# Screening films that contain bismuth for a specified work function

Sought: one of 8 films that contain bismuth with a work function of 4.57 eV, within 0.02 eV. Candidates are calculated one at a time with LDA in VASP 6.6.1.

The mean nearest-neighbour distance of each candidate, known from earlier calculations, is listed below.

```
candidate        crystal structure                    film  mean nearest-neighbour distance (Å)
AlNi2Bi(100)                Pmn2_1                   3.9 Å                                2.351
LuPtBi(110)           half-Heusler                   6.9 Å                                2.768
PtBi(11-20)              NiAs type                   8.7 Å                                2.729
InAg3Bi2(100)                    –  7 Å, Bi at the surface                                2.817
ZnGaNiBi(11-20)               P3m1                   6.1 Å                                2.424
Mg9CdBi2(111)                    –  8 Å, Bi at the surface                                3.052
CeBi2Te3(110)                    –  8 Å, Bi at the surface                                3.191
SmBi(110)                rock salt                   6.7 Å                                3.143
```

Among films that contain bismuth, those with a larger mean nearest-neighbour distance have mostly had a smaller work function in earlier results, and the search uses this. The search starts with Mg9CdBi2(111), which gives 4.03 eV. The result lies below the target, so ZnGaNiBi(11-20) is tried next, as its mean nearest-neighbour distance is smaller (2.424 Å). It gives 4.72 eV. This is too high, so the next candidate has a larger mean nearest-neighbour distance: PtBi(11-20), with 2.729 Å. It gives 4.56 eV. That is close enough to the target, and this crystal is the one looked for.